The aim is to find which of 12 films with (11-20) faces has an ionisation energy of 5.742 eV, to within 0.060 eV. The ionisation energy is calculated with PBEsol in VASP, one candidate at a time. Earlier calculations provide the band gap of every candidate, as listed in the following table.

```
candidate	crystal structure	film	band gap (eV)
NaBeAs(11-20)	P6_3/mmc	3.8 Å	1.622
AlIn2Sb3(11-20)	P3m1	4.5 Å	1.166
MgZnCd3Te5(11-20)	R3m	6.8 Å	1.702
LaSeF(11-20)	P6_3/mmc	6.3 Å	1.795
Al4GaSb2As3(11-20)	R3m	8.3 Å	0.795
LaAlO3(11-20)	R-3c	5.4 Å	3.687
La2BiSb(11-20)	R-3m	4.6 Å	0.751
BaSrI2F2(11-20)	R-3m	4.3 Å	3.563
Mg5TeS4(11-20)	R-3m	7.5 Å	1.084
AlGaSbP(11-20)	R3m	6.1 Å	0.000
MgZnCd2S4(11-20)	P3m1	8.0 Å	2.233
Na2BiSbS4(11-20)	–	8 Å, Sb at the surface	1.696
```

Previous work on films with (11-20) faces shows that a larger band gap usually goes with a higher ionisation energy. Within films with (11-20) faces, this serves as a guide when choosing which candidate to calculate.

The first candidate is MgZnCd3Te5(11-20), with an ionisation energy of 5.337 eV.

Too low, so the search moves to a larger band gap. LaSeF(11-20), at 1.795 eV, yields 4.624 eV.

The result for LaSeF(11-20) moved away from the target, against the rule of thumb, so band gap is not all that counts. The search continues. Since the result falls short of the target, LaAlO3(11-20) is chosen next for its larger band gap of 3.687 eV. Its value is 5.874 eV.

A straight line through the last two results puts the target at a band gap of about 3.487 eV. Of the candidates left, BaSrI2F2(11-20) comes closest (3.563 eV), and it gives 5.760 eV.

The crystal sought has therefore been found, after four runs.